The minimum direct gap of LuScO3 (R3m) is to reach 3.57 eV, within 0.01 eV, by choice of the strain along [0001] under uniaxial stress. Runs use PBEsol in VASP 6.6.1. No settings other than -1.5, 0, +1.5 and +3 % are available for runs.

The search starts at 0 %, with a result of 3.54 eV.

The result lies below the target, and a single run gives no direction. The run at +3 % gives 3.47 eV.

Taking the last two runs as a straight line, the target falls at about −1.3 %. The closest setting available, −1.5 %, yields 3.57 eV.

This is within the tolerance. The search is complete after three runs.